# Searching crystals of the CsCl type for a given phonon-limited resistivity at 300 K

The workflow calculates the phonon-limited resistivity at 300 K of 11 crystals of the CsCl type, one at a time. It stops when a result lies within 0.3 μΩ cm of 7.1 μΩ cm. The calculations use r2SCAN in the unnamed code.

The following table lists the Fermi velocity of each candidate. These values come from earlier calculations.

```
candidate	mean Fermi velocity (×10⁵ m/s)
ScRu	5.91
ZrOs	9.71
AlPd	10.33
VRe	5.27
VW	5.78
TaW	6.95
LiPd	8.30
WMo	6.58
ScAl	5.03
NbMo	8.67
CaLi	6.15
```

Earlier results cover crystals of the CsCl type. They show that a higher Fermi velocity mostly comes with a lower phonon-limited resistivity at 300 K. The workflow uses this to pick candidates. The search begins with NbMo, which gives a phonon-limited resistivity at 300 K of 4.5 μΩ cm. This result is too low. The next candidate therefore has a lower Fermi velocity. It is TaW, with a Fermi velocity of 6.95 ×10⁵ m/s. Its result is 6.8 μΩ cm. This crystal meets the tolerance. The search among candidates is complete.